# Formation energy as a selection criterion for crystals that contain lead

A formation energy of -2.2125 eV/atom, within 0.0900 eV/atom, is the target of this search among 9 crystals that contain lead. For each candidate, the formation energy is obtained from a separate MACE-MPA-0 calculation in MACE 0.3.16. Values of mean nearest-neighbour distance from earlier calculations are given for each candidate in the following table.

\begin{tabular}{lrr}
\hline
candidate & structure & mean nearest-neighbour distance (Å) \\
\hline
PbBiSbTe4 & I-4m2 & 3.09 \\
PbTiO3 & Amm2 & 1.99 \\
Ba2TaPbO6 & P4/mmm & 2.26 \\
HgPbS2 & R3m & 2.66 \\
TaPbAsO6 & P312 & 1.97 \\
Pd4SiPb & Pmmn & 2.48 \\
EuHfTiPbO6 & F-43m & 2.16 \\
Pb5Se2S3 & Imm2 & 2.97 \\
BaSrPb2O6 & P4mm & 2.29 \\
\hline
\end{tabular}

The choice of candidates is guided by earlier results for crystals that contain lead, in which a larger mean nearest-neighbour distance mostly goes with a higher formation energy.

For BaSrPb2O6, the first candidate, the calculated formation energy is -1.8013 eV/atom. A smaller mean nearest-neighbour distance is sought in the next candidate because the last result lies above the target. This leads to EuHfTiPbO6, with 2.16 Å, which gives -2.9866 eV/atom. From the last two results, a linear estimate points to a mean nearest-neighbour distance of roughly 2.24 Å. Among those left, Ba2TaPbO6 is closest with 2.26 Å. It returns -2.5328 eV/atom. The search was concluded without a match after three runs. Based on the results obtained and the rule used to guide the search, the sought crystal is expected to have a mean nearest-neighbour distance between 2.26 Å and 2.29 Å, but none of the untried candidates falls within this range. The closest result was obtained for Ba2TaPbO6, with -2.5328 eV/atom.